### Search over strain along [001] under uniaxial stress for a target density in MgPbO2 (P4/nmm)

For MgPbO2 (P4/nmm), we look for the strain along [001] under uniaxial stress that gives a density of 6.09 g/cm³ within 0.01 g/cm³, using PBEsol calculations in VASP. We restrict the calculations to the settings -1.6, -0.8, 0, +0.8 and +1.6 %, since the setup admits no others.

At 0 %, the first calculation yields 6.07 g/cm³. The current value is too low. Since stretching a crystal usually lowers its density, the search moves to -0.8 %, which gives 6.12 g/cm³. Neither -0.8 % nor 0 % gives a result within the tolerance, although the target of 6.09 g/cm³ lies between them and no setting exists in between. The closer of the two is 0 % with 6.07 g/cm³. Drawing a straight line between both results, we estimate -0.32 %.